Selection of a crystal with a chosen band gap from crystals of four elements

Candidates from a set of 8 crystals of four elements are calculated in turn, with PBE in CP2K, until one has a band gap within 0.1 eV of 1.2 eV. The structures used here are those obtained by relaxation with PBEsol.

The table gives the known mean atomic mass for every candidate.

| candidate | structure | mean atomic mass (u) |
|---|---|---|
| Hf2SiGeO8 | I-4m2 | 48.8 |
| Ta3Nb3Co2S12 | P321 | 66.2 |
| BaCaZr2O6 | Pmm2 | 45.6 |
| ZnIn4CdO8 | F-43m | 54.6 |
| LaFeAs2O6 | R3m | 44.1 |
| Cs2GePbI6 | Fm-3m | 130.7 |
| CdHgSeO | P3m1 | 102.0 |
| Au2SiSbP | Amm2 | 115.0 |

In earlier results for crystals of four elements, the mean atomic mass and the band gap mostly move in opposite directions: a higher mean atomic mass comes with a smaller band gap. The search uses this.

Starting with BaCaZr2O6, the result is 3.4 eV. To bring the value down, a candidate with a higher mean atomic mass is taken: CdHgSeO, at 102.0 u. The result is 0.0 eV. A value below the target calls for a lower mean atomic mass. The choice is ZnIn4CdO8, whose mean atomic mass is 54.6 u, and its result is 1.2 eV. This crystal is the one sought, and the search ends.